Adjusting the shear strain between [1-100] and [11-20] to set the mean nearest-neighbour distance of Ba3SrNb2O9 (P-3m1)

We determine, through calculations with PBE in VASP 6.6.1, the shear strain between [1-100] and [11-20] at which the mean nearest-neighbour distance of Ba3SrNb2O9 (P-3m1) equals 2.167 Å within 0.001 Å. Only the settings 0, +2.25, +4.5 and +6.75 % were available for the calculations, and any answer must be drawn from them.

Starting at 0 %, the calculation returns 2.178 Å.

With the first run at a limit of the range and its value too high, the search could move in one direction only. It turned next to +4.5 %, and the result was 2.167 Å.

The result falls within the tolerance, which ends the search after two runs.